Looking for the right maximum zone-centre phonon frequency without LO shift among crystals with the Heusler structure

Among 13 crystals with the Heusler structure, we calculate the maximum zone-centre phonon frequency without LO shift of one candidate at a time with r2SCAN in the unnamed plane-wave code, looking for one within 7 cm⁻¹ of 196 cm⁻¹.

The table below collects the mean nearest-neighbour distance of each candidate, taken from earlier calculations.

| candidate | mean nearest-neighbour distance (Å) |
|---|---|
| Ta2CdMo | 2.84 |
| ScZn2Au | 2.75 |
| MnNi2Ge | 2.50 |
| Al2NiW | 2.60 |
| ZnIn2Ag | 3.01 |
| Zn2CuAu | 2.64 |
| LiCo2Ge | 2.40 |
| AlRu2W | 2.64 |
| Mg2AgAu | 2.84 |
| TiNbMo2 | 2.76 |
| MnAlRu2 | 2.58 |
| TaNbMo2 | 2.79 |
| MnRh2Ge | 2.61 |

Among crystals with the Heusler structure, a larger mean nearest-neighbour distance has mostly gone together with a lower maximum zone-centre phonon frequency without LO shift in earlier results. That helps decide which candidate to try. Our first calculation, for MnNi2Ge, gives 252 cm⁻¹. That is too high, so the next pick has a larger mean nearest-neighbour distance: Al2NiW, at 2.60 Å. It gives 317 cm⁻¹. So Al2NiW went the wrong way. The rule of thumb does not always hold, and the mean nearest-neighbour distance is only part of the picture. We need a lower value and turn to Ta2CdMo, with a larger mean nearest-neighbour distance of 2.84 Å. It returns 200 cm⁻¹. That settles it: this crystal is the one we were after.